Which biaxial strain in the (001) plane gives CoNiB (Ima2) the volume per atom we want?

For CoNiB (Ima2), which biaxial strain in the (001) plane gives a volume per atom of 8.528 Å³, within 0.010 Å³? I find out by running PBEsol calculations in VASP. Runs are available at -1.6, -0.8, 0, +0.8 and +1.6 % and at no other setting.

My first run, at +0.8 %, gives 8.452 Å³. The value so far is too low. Since stretching a crystal usually gives it more volume, I know which side to search on, and I try +1.6 % next. It gives 8.526 Å³. This meets the target of 8.528 Å³ within the tolerance, and the search stops.